Maximum zone-centre phonon frequency without LO shift across crystals with the fluorite structure that contain hydrogen: searching for a target value

We have 10 crystals with the fluorite structure that contain hydrogen and want the one whose maximum zone-centre phonon frequency without LO shift is 1116.18 cm⁻¹, give or take 20.00 cm⁻¹. Each candidate is calculated separately with PBEsol in VASP.

The mean nearest-neighbour distance of every candidate is available from previous calculations, listed below.

```json
[
  {"candidate": "NbH2", "mean nearest-neighbour distance (Å)": 1.9548},
  {"candidate": "BaH2", "mean nearest-neighbour distance (Å)": 2.7163},
  {"candidate": "AcH2", "mean nearest-neighbour distance (Å)": 2.5283},
  {"candidate": "ErH2", "mean nearest-neighbour distance (Å)": 2.2288},
  {"candidate": "TaH2", "mean nearest-neighbour distance (Å)": 1.9469},
  {"candidate": "CaH2", "mean nearest-neighbour distance (Å)": 2.3242},
  {"candidate": "SmH2", "mean nearest-neighbour distance (Å)": 2.3566},
  {"candidate": "ScH2", "mean nearest-neighbour distance (Å)": 2.0474},
  {"candidate": "YH2", "mean nearest-neighbour distance (Å)": 2.2299},
  {"candidate": "VH2", "mean nearest-neighbour distance (Å)": 1.8035}
]
```

Looking at earlier results for crystals with the fluorite structure that contain hydrogen, the ones with a larger mean nearest-neighbour distance mostly show a lower maximum zone-centre phonon frequency without LO shift, so the mean nearest-neighbour distance serves as a guide in the choice.

The first candidate is VH2, and its maximum zone-centre phonon frequency without LO shift comes out at 1383.23 cm⁻¹. That is too high, so the next candidate should have a larger mean nearest-neighbour distance: ErH2, with 2.2288 Å. It gives 1108.22 cm⁻¹. So this crystal is the one, found after two runs.